### Reaching a wanted minimum direct gap in Sr2TiSnO6 (I4/m) by adjusting the pressure

For Sr2TiSnO6 (I4/m), we look for the pressure that brings the minimum direct gap to 3.20 eV, allowing a deviation of 0.01 eV, and we do so by running LDA calculations in SIESTA 5.4.2. The calculations, however, can be carried out only at 0, 2, 4, 6 and 8 GPa, so any answer has to come from among these settings.

Starting at 0 GPa, we obtain 3.05 eV. The first run was made at one end of the range of settings, and its value came out too low. Only settings on one side of it are left to try, so we turn next to 4 GPa, which gives 3.20 eV. That falls within the tolerance, so no further runs are needed, and the search is complete after two runs.